Which of these 13 crystals that contain gallium reaches a longitudinal speed of sound of 3.687 km/s, to within 0.200 km/s? To find out, we run PET-OMat-S calculations in UPET, one crystal after another.

Each candidate's mean nearest-neighbour distance is known from previous calculations and is listed below.

```
candidate    structure  mean nearest-neighbour distance (Å)
Al2GaTe2S2          Pm                               2.4495
Ga4SbAs3          Pmm2                               2.5168
MgGa2Se4         I-42m                               2.4836
Al2Ga2P3Cl3         C2                               2.3684
Sc3Ga2N5          Immm                               2.1736
AlGa2Sb2P        I-4m2                               2.5665
Sc5GaN6           C2/m                               2.2200
SrAlGaS4        P4/nbm                               2.4041
GaAs         rock salt                               2.6939
VGaSnC            P3m1                               2.0987
AlGa5As2P4          Cm                               2.3984
MnGa2Ir         P4/mmm                               2.6440
Ga2In2AsP3        Amm2                               2.4637
```

For crystals that contain gallium, earlier calculations suggest that as mean nearest-neighbour distance rises, longitudinal speed of sound tends to fall. The choice of the next candidate follows this trend. First up is Ga2In2AsP3. The calculation gives a longitudinal speed of sound of 4.856 km/s. The result is above the target. Next is MnGa2Ir, whose mean nearest-neighbour distance is larger at 2.6440 Å, and it comes out at 4.163 km/s. Too high, so we pick a candidate with a larger mean nearest-neighbour distance. GaAs has 2.6939 Å and gives 3.725 km/s. This crystal meets the target within the tolerance. The search took three runs in total.